### Adjusting biaxial strain in the (111) plane to reach a target volume per atom in ReTeS (F-43m)

A series of r2SCAN calculations in the unnamed plane-wave code was undertaken to establish the biaxial strain in the (111) plane at which the volume per atom of ReTeS (F-43m) lies within 0.050 Å³ of 22.616 Å³. The available settings are limited to 0, +1, +2 and +3 %, and calculations at intermediate values are not possible.

The initial run was made at 0 % and produced 21.693 Å³. The value obtained so far is too low. Since stretching a crystal usually gives it more volume, the next run was made at +1 %, which gives 22.002 Å³. A straight line through the last two runs reaches the target at about +3.0 %. The nearest available setting is +3 %, which gave 22.614 Å³. The search is therefore complete, having required three runs in total.